**Selecting a crystal with a prescribed ionisation energy from films that contain hafnium**

The search covers 10 films that contain hafnium and seeks an ionisation energy of 4.14 eV, within 0.10 eV. The ionisation energy of each candidate is calculated separately with HSE06 in VASP. The structures were taken from an earlier relaxation with r2SCAN. For each candidate, the band gap is known from earlier calculations and is given below.

| candidate | crystal structure | film | band gap (eV) |
|---|---|---|---|
| Zr2HfS6(11-20) | P-3m1 | 7.0 Å | 1.9 |
| Hf2InPt2Sb(110) | I-42d | 4.5 Å | 0.3 |
| HfTiSe4(010) | P2_1/m | 7.7 Å | 1.6 |
| HfNiGe(110) | half-Heusler | 12.3 Å | 0.4 |
| HfSiO4(100) | P-42_1m | 4.5 Å | 6.8 |
| HfNbO4(100) | P-42_1m | 9.6 Å | 1.0 |
| HfGeN2O(010) | Cc | 12.3 Å | 3.0 |
| Y2HfO5(001) | Cmcm | 16.1 Å | 4.2 |
| HfTiS4(010) | Cmmm | 16.8 Å | 1.0 |
| HfTiO4(010) | P2_12_12 | 7.6 Å | 4.2 |

Earlier results for films that contain hafnium show that those with a larger band gap mostly have a higher ionisation energy. This guides the choice of candidates.

The calculation for Zr2HfS6(11-20), taken first, yields 6.34 eV.

To bring the value down, the next candidate is Hf2InPt2Sb(110), with a smaller band gap of 0.3 eV. Its result is 4.14 eV.

The crystal therefore meets the requirement, and no further candidate is examined.